A search over the biaxial strain in the (100) plane for a target band gap in SiO2 (rutile)

The question here is at which biaxial strain in the (100) plane the band gap of SiO2 (rutile) reaches 5.547 eV, within 0.050 eV. Calculations with LDA in FLEUR answer it. Before these calculations, the structures were relaxed with PBEsol, which is a different method from the one used for the values here. Since the calculations can only be done at -2, -1, 0, +1 and +2 %, the question really comes down to which of these settings gets closest.

Starting at 0 %, the value is 5.348 eV. That lies below the target, and from one run there is no way to know the right direction. So I checked +2 %, and it gives 4.910 eV. Drawing a straight line through the last two results puts the target at roughly -0.9 %. The closest setting I could use is -1 %, and it gives 5.579 eV. This is close enough to the target of 5.547 eV, and the search ends after three runs.